The question is which of 9 crystals that contain lanthanum has a maximum zone-centre phonon frequency without LO shift of 846 cm⁻¹, within 30 cm⁻¹. The maximum zone-centre phonon frequency without LO shift is calculated with LDA in VASP, one candidate at a time. Each candidate's mean atomic mass, which is known in advance, appears in the following table.

\begin{tabular}{lr}
\hline
candidate & mean atomic mass (u) \\
\hline
LaB6 (Pm-3m) & 29.1 \\
Ba2LiLaTi4O12 (I4/mmm) & 40.2 \\
LaHg (CsCl type) & 169.8 \\
LaAlO3 (cubic perovskite) & 42.8 \\
LaLuO3 (R-3c) & 72.4 \\
La2O3 (P-3m1) & 65.2 \\
LaScO3 (P3m1) & 46.4 \\
La2SO2 (P-3m1) & 68.4 \\
LaTe (rock salt) & 133.3 \\
\hline
\end{tabular}

Among crystals that contain lanthanum, a higher mean atomic mass has in earlier results mostly gone with a lower maximum zone-centre phonon frequency without LO shift, which served as a guide in choosing the next candidate.

1. The initial candidate, LaLuO3, has a calculated maximum zone-centre phonon frequency without LO shift of 679 cm⁻¹.
2. Too low a value calls for a lower mean atomic mass, so LaScO3, with 46.4 u, follows and gives 591 cm⁻¹.
3. With LaScO3, the result moved away from the target despite the rule of thumb, a sign that the mean atomic mass does not account for everything. Since the value falls short of the target, the next candidate is LaB6, whose mean atomic mass is lower at 29.1 u. Its result is 1305 cm⁻¹.
4. A straight line through the last two results puts the target at a mean atomic mass of about 40.2 u. Of the remaining candidates, Ba2LiLaTi4O12 comes closest with 40.2 u, and it gives 844 cm⁻¹.

Its result meets the target of 846 cm⁻¹ within the tolerance, which identifies it as the crystal sought.